### The biaxial strain in the (001) plane that gives NaAlSi (P4/nmm) a chosen in-plane stress

Runs with PET-OMat-S in UPET determine the biaxial strain in the (001) plane at which NaAlSi (P4/nmm) has an in-plane stress of −1.6 GPa, within 0.2 GPa. Runs are possible at -2, -1, +1 and +2 % only.

A first run at −2 % returns −2.1 GPa. The value so far is too low. Since more stretching needs more tensile stress, the search moves to +1 %, which gives 0.9 GPa. The target lies between the results at −2 % and +1 %, so the next run uses −1 %, which lies between them. It gives −1.0 GPa. Between the neighbouring settings −2 % and −1 % the result passes −1.6 GPa, yet neither setting reaches the tolerance. The search reports −2 % as the closest, with −2.1 GPa, and estimates from a straight line that the target lies at about −1.5 %.